In this section, 9 crystals of three elements were searched for one with an effective electron mass of 0.57 mₑ to within 0.02 mₑ. The runs were made one after another with rev-vdW-DF2 in Quantum ESPRESSO.

The table below lists the band gap of the candidates, taken from earlier calculations.

```json
[
  {"candidate": "CdPb2Cl6", "structure": "P3m1", "band gap (eV)": 2.7},
  {"candidate": "ZrSnF6", "structure": "P2/c", "band gap (eV)": 4.1},
  {"candidate": "Ga4TeSe3", "structure": "P6_3mc", "band gap (eV)": 0.3},
  {"candidate": "Ca3SnI8", "structure": "P3m1", "band gap (eV)": 2.1},
  {"candidate": "AlBN2", "structure": "Pmma", "band gap (eV)": 2.4},
  {"candidate": "ZnGeO2", "structure": "C2/m", "band gap (eV)": 0.8},
  {"candidate": "MgPbI4", "structure": "R-3m", "band gap (eV)": 1.5},
  {"candidate": "NaPO3", "structure": "R3m", "band gap (eV)": 2.7},
  {"candidate": "WMo3O8", "structure": "P-6m2", "band gap (eV)": 0.5}
]
```

In choosing among the candidates, use was made of earlier results for crystals of three elements: those with a larger band gap had mostly shown a larger effective electron mass.

For AlBN2, the first candidate, the effective electron mass was 0.49 mₑ.

Too low a value led to CdPb2Cl6, whose band gap of 2.7 eV was larger. The calculation gave 0.58 mₑ.

This crystal matched the target, and the search was complete after two runs.